## Tuning ZnIn2Se4 (P-42m) to a chosen maximum zone-centre vibration frequency by varying the share of Se replaced by S

The question here is at which share of Se replaced by S the maximum zone-centre vibration frequency of ZnIn2Se4 (P-42m) reaches 323 cm⁻¹, within 4 cm⁻¹. We answer it with PBEsol calculations in VASP. Runs can be done at 0, 25, 50, 75 and 100 %, but not at any setting in between or beyond.

At 50 %, the first result is 309 cm⁻¹. The value is below the target, but one run alone cannot tell us which way to move. A second run at 25 % gives 296 cm⁻¹. A linear estimate from the last two runs points to about 77 %. We use 75 %, the nearest setting we can run, and obtain 316 cm⁻¹. Drawing a straight line through the last two points puts the target near 92 %, so we run at 100 %, the closest setting available, and get 325 cm⁻¹. This result is close enough, so no further runs are needed.